**Finding the biaxial strain in the (0001) plane that gives TiO2 (P3_221) its target maximum zone-centre phonon frequency without LO shift**

This memo tracks a search: for TiO2 (P3_221), what biaxial strain in the (0001) plane brings the maximum zone-centre phonon frequency without LO shift to 965 cm⁻¹ within 1 cm⁻¹? Each run uses PW91 in SIESTA 5.4.2. Keep in mind that the calculations can only be done at -0.8, 0, +0.8 and +1.6 %.

Starting point: 0 %, which gives 967 cm⁻¹.

That is too high, and one run does not show which way to move, so the second run goes at +0.8 %. It gives 962 cm⁻¹. The search ends without a match. 0 % and +0.8 % are neighbouring settings whose results bracket 965 cm⁻¹, yet both miss the tolerance. Best available: 0 %, with 967 cm⁻¹. Interpolating linearly between them gives about +0.32 %.